# Setting strain along [11-20] under uniaxial stress so that AlN (wurtzite) has the wanted basal-plane lattice thermal conductivity at 300 K

Question: at which strain along [11-20] under uniaxial stress does the basal-plane lattice thermal conductivity at 300 K of AlN (wurtzite) reach 321.1 W/(m K), within 2.0 W/(m K)? Answered with PBEsol calculations in VASP. Only the settings 0, +1, +2 and +3 % are open for runs.

Initial setting +1 % gives 306.6 W/(m K). Too low. One run does not show which way to go, so a second run is made at +2 %: 293.7 W/(m K). On a straight line through the last two runs, the target falls at about -0.1 %. The run at 0 %, closest to that, gives 319.7 W/(m K). That lies close enough to the target of 321.1 W/(m K), and the search stops here after three runs.